One at a time, candidates from 10 crystals with the wurtzite structure are calculated with PET-MAD-S 1.6+D3(BJ) in UPET 0.3.1, until one shows a maximum zone-centre phonon frequency without LO shift of 378 cm⁻¹ within 20 cm⁻¹.

For each candidate, the volume per atom is already known from earlier calculations:

```
candidate  volume per atom (Å³)
InP                       25.35
LiCl                      19.95
CdTe                      34.55
AuCl                      21.48
InSb                      34.39
GaN                       11.27
MgTe                      33.17
InN                       15.40
CdSe                      28.34
ZnO                       11.68
```

Earlier results for crystals with the wurtzite structure show that those with a larger volume per atom mostly have a lower maximum zone-centre phonon frequency without LO shift. This guides the choice of the next candidate.

1. For the first candidate, InSb, the result is 179 cm⁻¹.
2. The value falls short of the target. Next is InP, which has a smaller volume per atom (25.35 Å³), and it gives 329 cm⁻¹.
3. On a straight line through the two latest results, the target corresponds to a volume per atom near 22.40 Å³. Next is AuCl, the closest of those left at 21.48 Å³. It gives 303 cm⁻¹.
4. Contrary to the rule of thumb, AuCl took the value further from the target. The volume per atom is evidently not the only factor, and the search goes on. To bring the value up, a crystal with a smaller volume per atom is chosen: LiCl, at 19.95 Å³. It gives 381 cm⁻¹.

Since the value is within the tolerance, this crystal is the answer, and no further crystals need to be checked.